In this part I wanted to find out which of 17 crystals that contain antimony has a band gap of 2.14 eV, within 0.20 eV. I calculated the band gap for one candidate at a time with PBE0@PBE in GPAW. Before these calculations, I had relaxed the crystal structures with PBEsol.

I started from the known mean atomic mass of the candidates, listed below.

| candidate | structure | mean atomic mass (u) |
|---|---|---|
| K2NbSbO6 | P4/mmm | 38.9 |
| Al5Sb2As3 | Cm | 60.3 |
| AlIn4SbP4 | I-4 | 73.2 |
| BaSrSb4O12 | P2/m | 50.2 |
| Ga2SbP | P-4m2 | 73.0 |
| Ga4SbAs2P3 | Cm | 64.3 |
| Ca3SbAs | Pm-3m | 63.4 |
| InAlSb2 | Cm | 96.3 |
| K3Sb | P6_3/mmc | 59.8 |
| CdSb2O6 | P-31m | 50.2 |
| LiBeSb | P4/nmm | 45.9 |
| Al6Sb3AsP2 | Cm | 55.3 |
| Na6BiSbO8 | P2 | 37.3 |
| SnSb2O6 | P-31m | 50.9 |
| LaIn2SbO6 | P-3m1 | 58.6 |
| BaCaSb4O12 | P-31m | 47.6 |
| Ba2AgSb | Heusler | 126.1 |

For crystals that contain antimony, earlier results suggest that the band gap is mostly smaller when the mean atomic mass is higher. I used this rule to pick candidates.

For InAlSb2, the first candidate, I got a band gap of 1.74 eV. To bring the result up, I went to AlIn4SbP4, which has a lower mean atomic mass (73.2 u). Its result was 2.16 eV. This crystal matches the target of 2.14 eV within the tolerance, which ended my search.